Which of 13 crystals of space group R-3m that contain oxygen has a band gap of 5.4 eV within 0.2 eV? To answer this, candidates were calculated one after another using mBJ as implemented in VASP 6.6.1. The atomic positions and cell parameters used were those obtained from a previous PBE relaxation. Known values of mean atomic mass for the candidates are collected in the table below.

```
candidate,mean atomic mass (u)
Pb4BiSb3O14,74
Sn4BiSb3O14,58
NiO,37
K2CdSe2O6,40
NaLi6BiO6,26
NaYO2,36
NaScO2,25
RbLi6BiO6,31
RbBiO2,82
InAgO2,64
KBiO2,70
CsBiO2,93
KYO2,40
```

Among crystals of space group R-3m that contain oxygen, a higher mean atomic mass has in earlier results mostly gone with a smaller band gap. The selection of candidates was guided accordingly.

The first candidate is NaLi6BiO6, for which the band gap comes out at 2.6 eV.

The value lies below the target. The next candidate, NaScO2, has a lower mean atomic mass of 25 u and yields 5.5 eV.

The calculation for NaScO2 yields 5.5 eV, satisfying the target. This concluded the search after two runs.